A search for a target band gap of In2SiGeO7 (Cm) by adjusting the biaxial strain in the (100) plane

At which biaxial strain in the (100) plane does the band gap of In2SiGeO7 (Cm) come to 3.08 eV, within 0.01 eV? This is answered with calculations using r2SCAN in the unnamed code. At settings other than -1.5, -0.75, 0, +0.75 and +1.5 %, no runs could be done.

The first run, at −1.5 %, gives 3.23 eV. With the first run at the limit of the range and its value too high, only the settings on the far side were left to try. −0.75 % came next and gave 3.21 eV. The last step went the right way but not far enough, so the next run is at 0 %, further on. It gives 3.19 eV.

This moved toward the target without reaching it, so we go further to +0.75 %, which gives 3.14 eV. A straight line through the last two runs reaches the target at about +1.65 %. The nearest available setting is +1.5 %, which gives 3.08 eV. This meets the target within the tolerance, which ended the search.